This search determines the biaxial strain in the (0001) plane that brings the band gap of ZrS2 (CdI2 type) to 0.444 eV (tolerance 0.004 eV). Each run is an LDA calculation in GPAW. Crystal structures were taken from earlier PBE+D3(BJ) relaxations. Runs are available only at -1.5, -1, -0.5 and 0 %.

The first run, at 0 %, gives 0.470 eV. The starting run, at the edge of the range, returned a value above the target. This leaves settings on a single side. The run with −1 % follows and yields 0.413 eV. The last two results, joined by a straight line, point to about −0.46 %. We run the nearest available setting, −0.5 %, and obtain 0.442 eV. The value falls inside the tolerance, and the search ends here.